We look for a density of 2.990 g/cm³, within 0.100 g/cm³, among 11 crystals that contain arsenic. The candidates are calculated one after the other with MACE-MPA-0, run in MACE. The mean atomic mass is already known for every candidate. It is listed below.

| candidate | structure | mean atomic mass (u) |
|---|---|---|
| Ga3AsP2 | C222 | 57.7 |
| LiAsF6 | R-3 | 24.5 |
| BaPd2As2 | P4/mmm | 100.0 |
| Ba2BiAsO6 | Fm-3m | 65.5 |
| Nb4AsP3 | C2 | 67.4 |
| Ga8Sb3As3P2 | P3m1 | 75.6 |
| Ta4Sb3AsO16 | P2 | 59.2 |
| Mg2Ge2As3P | C2 | 56.2 |
| AlGa2InAs4 | P3m1 | 72.6 |
| AlGa3In2As6 | Cm | 76.3 |
| TaZn2SbAs4 | Pmm2 | 91.6 |

In earlier results for crystals that contain arsenic, crystals with a higher mean atomic mass mostly show a higher density. The choice of candidate follows this trend.

1. We start the search with AlGa3In2As6 and obtain 4.939 g/cm³.
2. Too high. To bring the value down, we move to a lower mean atomic mass. The next candidate is Mg2Ge2As3P with 56.2 u, and it gives 3.779 g/cm³.
3. The value is above the target. We therefore choose LiAsF6, which has a lower mean atomic mass of 24.5 u, and obtain 3.039 g/cm³.

That is close enough to 2.990 g/cm³, and the search ends with this crystal.